The question is at which biaxial strain in the (0001) plane the Fermi velocity of NbSeS (R3m) reaches 2.40 ×10⁵ m/s, within 0.01 ×10⁵ m/s. We answer it with PBE+D3(BJ) calculations in GPAW. The set of possible runs is limited to -1.6, -0.8, 0, +0.8 and +1.6 %.

Our first setting is 0 %, and it gives 2.32 ×10⁵ m/s. The result is too low. To find out which direction helps, we make a second run at -0.8 %, which comes out at 2.37 ×10⁵ m/s. A linear estimate from the last two points puts the target near -1.28 %. So we go to -1.6 %, the closest available setting, and get 2.40 ×10⁵ m/s. So the result falls within the tolerance, and the search is finished after three runs.